The task is to find the share of Ni replaced by Co that brings the lattice parameter c of AlNi (R-3m) to 11.83 Å, within 0.01 Å. Calculations with EAM in LAMMPS answer it. We restrict the search to 0, 6.25, 12.5 and 25 %, since the setup allows runs at these settings only.

We begin with a run at 12.5 %, which gives 11.76 Å. Since the value is too low and one point gives no direction, we make a second run at 25 %. It yields 11.63 Å.

The last two runs define a straight line that meets the target at roughly 5.8 %. We take 6.25 %, the nearest available setting, and obtain 11.80 Å. Still short of the target, we push further to 0 %, which gives 11.83 Å. This lies within the tolerance, and the search closes after four runs.